The target is an elastic constant C13 of 31.20 GPa, with a tolerance of 0.30 GPa, and the candidates are 10 crystals of the CdI2 type. Their elastic constant C13 is calculated one by one with r2SCAN+D3(BJ) in GPAW.

Earlier calculations provide the formation energy of each candidate, and the table below summarises them.

```json
[
  {"candidate": "TaS2", "formation energy (eV/atom)": -1.2710},
  {"candidate": "SnSe2", "formation energy (eV/atom)": -0.4453},
  {"candidate": "TiS2", "formation energy (eV/atom)": -1.5923},
  {"candidate": "TiSe2", "formation energy (eV/atom)": -1.3039},
  {"candidate": "ZrS2", "formation energy (eV/atom)": -1.8956},
  {"candidate": "HfTe2", "formation energy (eV/atom)": -0.9943},
  {"candidate": "HfSe2", "formation energy (eV/atom)": -1.5633},
  {"candidate": "TiTe2", "formation energy (eV/atom)": -0.8296},
  {"candidate": "ZrSe2", "formation energy (eV/atom)": -1.5865},
  {"candidate": "PtSe2", "formation energy (eV/atom)": -0.4388}
]
```

Among crystals of the CdI2 type, earlier results show that those with a higher formation energy mostly also have a higher elastic constant C13. This trend guided the choice of candidates.

The search begins with TaS2, for which the calculation gives 12.00 GPa. As this is below the target, the next candidate is PtSe2, whose formation energy of −0.4388 eV/atom is higher. Its calculation yields 31.38 GPa. With 31.38 GPa, PtSe2 meets the target of 31.20 GPa, and the search ends after two runs.